I look among 14 crystals that contain chlorine for one with an electronic permittivity of 3.214, within 0.030. Each candidate is calculated separately with PBE+D3(BJ) in the unnamed code.

The table below lists the band gap of each candidate, taken from earlier calculations.

| candidate | band gap (eV) |
|---|---|
| LuCl3 (C2/m) | 4.8 |
| ZrCl4 (P2/c) | 3.6 |
| Cd3Br5Cl (Cm) | 2.8 |
| LuYCl6 (C2) | 4.6 |
| Cd2BrCl3 (P3m1) | 2.9 |
| SnCl4 (C2/c) | 2.2 |
| Ca3MgCl8 (C2/m) | 4.9 |
| CaCdCl4 (P2/m) | 3.8 |
| ZrHfCl8 (P2) | 3.6 |
| Zn3CdBr2Cl6 (P3m1) | 3.1 |
| HfCl4 (P2/c) | 4.0 |
| Mg2ZnCdCl8 (P-1) | 4.1 |
| Cd3Br2Cl4 (P-1) | 3.0 |
| CdCl2 (CdI2 type) | 3.5 |

Earlier results for crystals that contain chlorine show that those with a larger band gap mostly have a lower electronic permittivity. I use this to choose the next candidate. The first candidate is LuCl3, and its electronic permittivity comes out as 2.994. The result is below the target. I therefore choose Mg2ZnCdCl8, with a smaller band gap of 4.1 eV, and get 3.195. This is the crystal I was after, which ends the search.